Tuning the density of TiAl (P4/mmm) by pressure

We look for the pressure that brings the density of TiAl (P4/mmm) to 4.38 g/cm³, to within 0.04 g/cm³, calculating with PBEsol in the unnamed code. The settings available for the runs were -2, -1, 0, 0.9, 2.1, 4.5, 9, 15, 22.5 and 30 GPa, and no others.

Our first run is at 0 GPa, and it comes out at 3.94 g/cm³.

The value so far is too low. Since pressure raises the density, the next setting should lie on the side that corrects this, so we try 15 GPa, which gives 4.36 g/cm³.

Since the result now agrees with the target within the tolerance, no further runs are needed.